This section seeks the pressure for which TaC (rock salt) attains a density of 14.72 g/cm³, allowing a deviation of 0.02 g/cm³. The density is calculated with PBEsol using VASP. Runs were possible at 0, 2.5, 5 and 7.5 GPa only, and the discussion below is confined to these settings.

As a starting point, the calculation at 0 GPa gives 14.61 g/cm³. At 5 GPa, the calculation gives 14.81 g/cm³. This setting was selected because the preceding value was too low and because pressure raises the density. A linear estimate based on the last two runs places the target near 2.8 GPa. The closest setting that can be used is 2.5 GPa, and there the result is 14.71 g/cm³. This lies within the tolerance, and the search therefore ends after three runs.